Ga2InN3 (Cm): setting the band gap by biaxial strain in the (100) plane

The task for Ga2InN3 (Cm) is to find the biaxial strain in the (100) plane that brings its band gap to 2.06 eV, within 0.02 eV, using PBE0@PBE calculations in GPAW 26.7.0. No relaxation was part of these runs. The structures had already been relaxed with PBE. Available settings for the runs: -2, -1, 0, +1 and +2 %, and no others.

First run at -2 %: 2.31 eV.

With the starting run at the edge of the range and its value too high, all remaining candidates lie on one side. Result for 0 %: 2.20 eV.

The target should fall at about +2.5 %, going by a straight line through the last two runs. +2 % is the nearest available choice and gives 1.92 eV.

Drawing a straight line through the two latest results puts the target at about +1.0 %, so +1 % is used as the nearest available setting. Result: 2.06 eV.

That is within tolerance, so the search stops here.

Every run mentioned above appears in the table below, in run order.

```
strain (%)  band gap (eV)
-2                   2.31
0                    2.20
2                    1.92
1                    2.06
```